At what thickness of a film with (11-20) faces does the ionisation energy of KClO3 (R3m) reach 7.520 eV, within 0.002 eV? Calculations with HSE06@PBE in GPAW answer this. The structures were relaxed beforehand with r2SCAN. Calculations can be done for 8.6, 11.4, 14.3 and 17.1 Å and for no other setting.

A first calculation at 17.1 Å gives 7.411 eV. The value from the first run is too low. That run used an extreme setting, so every remaining setting lies on one side. We try 14.3 Å next and get 7.438 eV. The last step went the right way, but not far enough. We go further, to 8.6 Å, and get 7.519 eV. This is within the tolerance. The search ends.

The table lists all runs in the order they were made.

| thickness (Å) | ionisation energy (eV) |
|---|---|
| 17.1 | 7.411 |
| 14.3 | 7.438 |
| 8.6 | 7.519 |